We now use Quantum ESPRESSO and LDA to find out at what biaxial strain in the (001) plane the mean nearest-neighbour distance of Ta2O5 (C2/m) comes to 1.9096 Å, allowing a tolerance of 0.0006 Å. Runs are possible at -1.5, -1, -0.5 and 0 %, and at no other settings in between or beyond these.

The first run, at 0 %, gives 1.9108 Å.

With the value currently too high, we can use the fact that stretching a crystal usually moves its atoms apart. This points us to -0.5 %, which gives 1.9077 Å. The search stops here without a setting that works. For -0.5 % and 0 %, which sit side by side among the available settings, the results lie either side of 1.9096 Å but both fall outside the tolerance. The better of the two is 0 %, at 1.9108 Å. A straight line between them crosses the target at about -0.19 %.